Goal: among 10 point defects in crystals that contain arsenic, find one with a change in volume per atom of 1.444 % within 0.090 %. The change in volume per atom is computed with MACE-MPA-0 in MACE for one candidate after another.

For each candidate, the distance to the site's neighbours is known from earlier calculations:

```
candidate    crystal structure                                                               defect  mean distance to neighbours (Å)
Al2Ga2AsN3                P3m1                                           Zn-doped, cell of 32 atoms                           2.0646
ZrAs                  P6_3/mmc                                           Si-doped, cell of 32 atoms                           2.6493
Ca4As2O                 I4/mmm                                                               10% Sn                           3.2683
Y4As3F3                   P2/m                                                              8.33% O                           2.0213
OsAs2                     Pnnm  Mn-doped, +0.5% biaxial strain in the (010) plane, cell of 24 atoms                           2.4458
Al3Ga2As3P2                 Cm                                                             11.1% Si                           2.3737
Al3Ga4As7                   C2                                           Ge-doped, cell of 28 atoms                           2.4976
SrIn2As2              P6_3/mmc                                           Si-doped, cell of 30 atoms                           2.6507
SnAs                 rock salt                                                             6.25% Sb                           2.9786
K2Mg2SbAs                 C2/c                                           Te-doped, cell of 24 atoms                           2.9936
```

I picked the candidate using earlier results for point defects in crystals that contain arsenic, where the change in volume per atom is mostly larger when the distance to the site's neighbours is larger.

The first candidate is Ca4As2O with 10% Sn, with a change in volume per atom of 1.854 %.

Since the result is above the target, I picked a crystal with a smaller distance to the site's neighbours: Te-doped K2Mg2SbAs, at 2.9936 Å. It gives 1.767 %.

The value lies above the target, which points to a smaller distance to the site's neighbours. The next candidate is SnAs with 6.25% Sb, with 2.9786 Å, and it yields 1.473 %.

That is within tolerance of the target, so this is the crystal the search was for.